Aim of this series: the thickness of a hydrogen-capped film with (111) faces giving C (diamond) a band gap of 2.582 eV within 0.009 eV, found from runs with RPBE in VASP. We could run the calculations at 6.2, 8.2, 10.3 and 12.3 Å, and at no other settings.

The series began at 10.3 Å, with a result of 2.627 eV. Since the value was too high and one run gave no direction, the next run was placed at 6.2 Å. Result: 2.759 eV.

The last step went the wrong way, so the next run was at 12.3 Å, on the other side. It gave 2.578 eV. That met the target within the tolerance. The search was closed after three runs.